The search ran over 14 crystals of two elements, looking for a longitudinal speed of sound of 10.649 km/s within 0.300 km/s. Candidates were calculated one after another with PBEsol+D3 in SIESTA 5.4.2. From earlier calculations we already had the mean nearest-neighbour distance of each candidate, listed below.

```
candidate           mean nearest-neighbour distance (Å)
Li2S (Pnma)                                        2.39
GaSb (zinc blende)                                 2.65
ZnO (P4_2/mnm)                                     1.93
NaH (rock salt)                                    2.37
InAs (zinc blende)                                 2.63
ZnO (rock salt)                                    2.11
GaAs (zinc blende)                                 2.45
ZnO (wurtzite)                                     1.96
AlN (wurtzite)                                     1.89
MgO (zinc blende)                                  1.99
GaP (zinc blende)                                  2.36
AlN (NiAs type)                                    2.04
AlN (rock salt)                                    2.02
Li2S (P6_3/mmc)                                    2.29
```

The choice was guided by earlier results for crystals of two elements, where those with a larger mean nearest-neighbour distance mostly had a lower longitudinal speed of sound.

We started with ZnO (P4_2/mnm), which gave 5.671 km/s.

That was too low, so the next crystal had a smaller mean nearest-neighbour distance. It was AlN (wurtzite), with 1.89 Å, and it gave 10.479 km/s.

So this was the crystal we had been looking for.